# Finding the biaxial strain in the (001) plane that gives K2PtSeS (Pmmm) a chosen mean nearest-neighbour distance

Using LDA in VASP 6.6.1, we look for the biaxial strain in the (001) plane that brings the mean nearest-neighbour distance of K2PtSeS (Pmmm) to 2.7137 Å, with a tolerance of 0.0010 Å. The available settings are limited to -2.4, -1.6, -0.8 and 0 %.

Our first try is at 0 %, which gives 2.7208 Å. Our current value is too high, and stretching a crystal usually moves its atoms apart. The search therefore moves to -0.8 %, which gives 2.7138 Å. This is close enough to the target, and no further runs are needed.